The question here is at which biaxial strain in the (100) plane the density of Si2GeSnO8 (Imm2) reaches 5.366 g/cm³, within 0.010 g/cm³, and we answer it with rigid-ion Morse calculations in LAMMPS 22 Jul 2025. Only the settings -1.2, 0, +1.2 and +2.4 % are available for runs, so the search is limited to these.

The search begins at 0 %, where the value is 5.448 g/cm³.

Our current value is too high. Physics points the way here: stretching a crystal usually lowers its density. Following that, we moved to +1.2 % and obtained 5.367 g/cm³. That is close enough to the target of 5.366 g/cm³, and no further runs are needed.